Goal: among 12 crystals of space group R-3m, one with a transverse speed of sound of 5.868 km/s, within 0.200 km/s. Candidates run one by one with PBEsol in Quantum ESPRESSO 7.5. Each candidate already has a calculated mean nearest-neighbour distance, listed below.

```
candidate  mean nearest-neighbour distance (Å)
Ca2SbI                                  3.1403
V2MoB6                                  1.9226
YOF                                     2.3042
Ta2MoB6                                 1.9687
YHf2B6                                  2.0605
ScAl2InN4                               2.1235
Ti2TaB6                                 1.9594
Y2ScGaN4                                2.2759
Ba2CuClO2                               2.2943
Al2CO                                   1.9549
Nb2MoB6                                 1.9675
ScZr2B6                                 2.0454
```

In earlier results for crystals of space group R-3m, the transverse speed of sound is mostly lower when the mean nearest-neighbour distance is larger. This is used to pick candidates.

ScAl2InN4 first: 5.159 km/s. That is too low, so the next candidate has a smaller mean nearest-neighbour distance: Nb2MoB6, with 1.9675 Å. It gives 5.252 km/s. The value lies below the target, and a candidate with a smaller mean nearest-neighbour distance is taken: Al2CO (1.9549 Å), which gives 6.118 km/s. To bring the result down, Ti2TaB6 was tried, having a larger mean nearest-neighbour distance of 1.9594 Å. It gives 5.969 km/s. This is the crystal sought, found after four runs.